## Screening crystals that contain barium for a chosen maximum zone-centre phonon frequency without LO shift

Out of 13 crystals that contain barium, we wanted the one whose maximum zone-centre phonon frequency without LO shift is 207.7 cm⁻¹, give or take 20.0 cm⁻¹. Each candidate was calculated in turn with PET-OMat-S, using UPET.

The table below lists the mean nearest-neighbour distance for each candidate, as known from earlier calculations.

| candidate | structure | mean nearest-neighbour distance (Å) |
|---|---|---|
| BaZrS3 | P6_3/mmc | 2.75 |
| BaLu2Zr | P-6m2 | 3.31 |
| Ba3Pb2O7 | I4/mmm | 2.32 |
| BaSrZr2Te6 | P-6m2 | 3.10 |
| BaPt2B2 | I4/mmm | 2.44 |
| BaNi2As2 | I4/mmm | 2.58 |
| BaSrMgReO6 | F-43m | 2.14 |
| Ba2CaN2 | I4/mmm | 2.43 |
| BaIn2Si2 | P4mm | 2.89 |
| BaTiInSi2 | Cmmm | 2.74 |
| Ba2HfTiO6 | Fm-3m | 2.20 |
| Ba2Pd4Si3P | P4mm | 2.70 |
| BaMg4 | I4/mmm | 3.21 |

For crystals that contain barium, earlier results suggest a trend: the mean nearest-neighbour distance and the maximum zone-centre phonon frequency without LO shift tend to move in opposite directions, so those with a larger mean nearest-neighbour distance mostly have a lower maximum zone-centre phonon frequency without LO shift. This guides which one to pick.

1. Starting with BaLu2Zr, the calculated maximum zone-centre phonon frequency without LO shift is 146.4 cm⁻¹.
2. This is less than the target, which points toward a smaller mean nearest-neighbour distance. BaMg4, with 3.21 Å, gives 208.7 cm⁻¹.

That is close enough to 207.7 cm⁻¹, so the search stops with this crystal.